For 10 crystals of three elements, the question is which one reaches a minimum direct gap of 2.33 eV within 0.10 eV. One candidate after another is calculated with r2SCAN0, using the unnamed plane-wave code. Before these calculations, all structures had been relaxed using r2SCAN. The mean atomic mass is already known for every candidate and is listed below.

| candidate | mean atomic mass (u) |
|---|---|
| LiBiO3 (R-3) | 53 |
| Na3V6N11 (P4bm) | 26 |
| Zr3TiSe8 (Pmm2) | 79 |
| AlGa3Sb4 (P3m1) | 90 |
| AlGa3P4 (P3m1) | 45 |
| In2Ge2O7 (C2/m) | 44 |
| Ga3AlAs4 (P3m1) | 67 |
| MgZn3O4 (R3m) | 36 |
| MgZn4O5 (C2/m) | 37 |
| Zr3TiS8 (Pmm2) | 48 |

For crystals of three elements, earlier results indicate that the minimum direct gap is mostly smaller where the mean atomic mass is higher. This trend guides the choice.

Calculation begins with Na3V6N11, which gives 2.91 eV. Since the result exceeds the target, the next candidate is MgZn3O4, with a higher mean atomic mass of 36 u. Its result is 3.84 eV. With MgZn3O4, the value moves away from the target despite the rule of thumb, so the mean atomic mass cannot be all that counts. The search proceeds. Since the result exceeds the target, the next candidate is Ga3AlAs4, with a higher mean atomic mass of 67 u. Its result is 2.40 eV. In total three runs were needed to find the crystal that was looked for.